## A screen of crystals of space group R-3m for a chosen basal-plane thermal expansion coefficient at 300 K

Which of 16 crystals of space group R-3m has a basal-plane thermal expansion coefficient at 300 K of 32.49 ×10⁻⁶/K, within 0.50 ×10⁻⁶/K? Candidates were calculated one after another with PBEsol in VASP 6.6.1. Earlier calculations provide the bulk modulus for every candidate, as given below.

| candidate | bulk modulus (GPa) |
|---|---|
| Sr2IN | 46.7 |
| TaNbC2 | 332.3 |
| NaYSe2 | 41.5 |
| RbTlO2 | 80.5 |
| InCuO2 | 135.3 |
| Li | 13.8 |
| InAgO2 | 123.7 |
| Sc2GaInN4 | 206.2 |
| ScAlIn2N4 | 203.6 |
| Al4C3 | 165.5 |
| RbYTe2 | 29.9 |
| LiGaO2 | 133.1 |
| NaTiO2 | 134.5 |
| KYO2 | 88.0 |
| LiRhO2 | 131.9 |
| CsYTe2 | 29.6 |

For crystals of space group R-3m, earlier results indicate that the basal-plane thermal expansion coefficient at 300 K is mostly smaller where the bulk modulus is higher. This served as a guide in the search.

1. We began with Sc2GaInN4, whose basal-plane thermal expansion coefficient at 300 K comes out as 9.73 ×10⁻⁶/K.
2. With the value below the target, we turned to CsYTe2, whose bulk modulus is lower at 29.6 GPa, giving 14.13 ×10⁻⁶/K.
3. Next, Li was chosen for its lower bulk modulus of 13.8 GPa, since the previous value was too low. It yields 32.43 ×10⁻⁶/K.

The search among crystals stopped here, with the sought crystal identified after three runs.